**Share of Y replaced by Sc required for a target volume per atom of YPtSb (half-Heusler)**

The share of Y replaced by Sc is sought at which YPtSb (half-Heusler) has a volume per atom of 22.028 Å³ within 0.100 Å³. Each run is an LDA calculation in GPAW. Settings other than 0, 25, 50, 75 and 100 % are not available.

The search begins at 50 %, giving 21.477 Å³. This is too low, and one run does not show which way to go, so a second run follows at 25 %. It gives 22.023 Å³. This meets the target within the tolerance, and no further runs are needed.